### Screening crystals that contain indium by formation energy

Search across 14 crystals that contain indium. Target formation energy: -0.24 eV/atom ± 0.03 eV/atom. Each candidate is run with PBEsol in VASP 6.6.1. Mean atomic mass is already known for all candidates:

```
candidate           mean atomic mass (u)
Y2ScAl8InN12 (Cm)                  30.06
Ga3In3Sb5P (Pm)                    99.45
EuIn2SiGe (I4mm)                   96.46
Ti6InSn (Pm-3)                     65.09
Al2In2Sb3As (Cmm2)                 90.48
Al2Ga9InN12 (Cm)                   40.18
In2B3Sb3As2 (Cm)                   77.72
AlGaInSb3 (Imm2)                   96.13
AlInSbP (R3m)                      73.63
Ga3InBSb5 (R3m)                    94.36
AlGa2In3Sb6 (P31m)                103.45
Ga5InN6 (Cm)                       45.62
In3AgAu2Sn6 (Cm)                  129.88
AlGa2In3P6 (C2)                    58.06
```

Among crystals that contain indium, earlier results link a higher mean atomic mass to a higher formation energy in most cases. The search uses this to pick the next candidate. First candidate: Al2In2Sb3As. Formation energy: -0.12 eV/atom. The result is above target, so In2B3Sb3As2, with a lower mean atomic mass of 77.72 u, is next. It gives 0.22 eV/atom. The result for In2B3Sb3As2 moved away from the target, against the rule of thumb. Mean atomic mass is not all that counts. Result too high. Next candidate Ga5InN6, mean atomic mass 45.62 u, lower than before. Result -0.49 eV/atom. Straight-line estimate for mean atomic mass: 56.92 u. Of the remaining crystals, AlGa2In3P6 (58.06 u) comes closest. Result -0.31 eV/atom. Linear estimate: mean atomic mass near 62.90 u. Ti6InSn, at 65.09 u, is nearest among those left and gives -0.26 eV/atom. The result is close enough to -0.24 eV/atom, so this crystal is the one. Search finished.